Question: which of 15 crystals of three elements reaches a band gap of 0.824 eV, to within 0.200 eV? Candidates are run one after another with GLLB-SC in GPAW. For the structures, we relied on a prior relaxation with PBEsol.

The mean atomic mass is already known for every candidate and is listed below.

| candidate | mean atomic mass (u) |
|---|---|
| Mg3Al2N4 (C2/c) | 20 |
| SrZrO3 (R3m) | 45 |
| Ba4Nb2O9 (P6_3/m) | 59 |
| NaLi2H3 (P-3m1) | 7 |
| Al3InN4 (C2/m) | 31 |
| Si7SnC8 (Pm) | 26 |
| BaPb2S3 (P-3m1) | 108 |
| Si5SnN8 (R-3m) | 27 |
| LiCoSe2 (R-3m) | 56 |
| Cd2HgF6 (Immm) | 60 |
| Al3SbAs2 (P3m1) | 59 |
| Si2Ge3Sn (C222_1) | 65 |
| Ga5SbAs4 (Imm2) | 77 |
| ZnCd2Se3 (P3m1) | 88 |
| HfTiO4 (I-4m2) | 48 |

In earlier results for crystals of three elements, the ones with a higher mean atomic mass have mostly had a smaller band gap. We use this to pick the next candidate.

We start with Si5SnN8, which gives 4.807 eV.

The result is above the target, so the next candidate should have a higher mean atomic mass. Ga5SbAs4, with 77 u, comes out at 0.350 eV.

A straight line through the last two results puts the target at a mean atomic mass of about 72 u. Of the crystals left, Si2Ge3Sn comes nearest (65 u) and gives 0.765 eV.

So this is the crystal we were looking for.